The goal is to find, among 8 crystals of space group R3, a crystal whose band gap is 4.61 eV to within 0.20 eV. The band gap was computed with PBEsol in VASP, candidate by candidate. The structures themselves come from an earlier relaxation with PBE, not with the method used here.

The mean atomic mass is already known for every candidate:

| candidate | mean atomic mass (u) |
|---|---|
| Mn3CrGe4 | 63.4 |
| Zn4SiGeSn2O12 | 39.6 |
| Nb2Ag2Se3O3 | 68.6 |
| Pt3PO4F3 | 67.0 |
| ZnCdGe2O6 | 41.9 |
| LuGa3O6 | 48.0 |
| MgZnSi2O6 | 24.2 |
| Y3AlO6 | 39.0 |

For crystals of space group R3, earlier results suggest that those with a higher mean atomic mass mostly have a smaller band gap. That helps narrow down which candidate to try.

First up: Mn3CrGe4, with a band gap of 0.00 eV. That's too low, so next is a crystal with a lower mean atomic mass: Y3AlO6, at 39.0 u. It gives 4.49 eV. It's within the tolerance, so this is the one. Total: two runs.